### Ta (bcc): setting the density by pressure

The task: find the pressure at which the density of Ta (bcc) comes to 17.1 g/cm³, within 0.1 g/cm³. The runs use r2SCAN+rVV10 in VASP 6.6.1. We may pick from 0, 5, 10 and 20 GPa. No other setting can be run.

Run one is at 10 GPa. It yields 17.5 g/cm³.

Our value is too high. Because pressure raises the density, the search moves toward 5 GPa. That run gives 17.1 g/cm³.

That is close enough to 17.1 g/cm³. The search stops after two runs.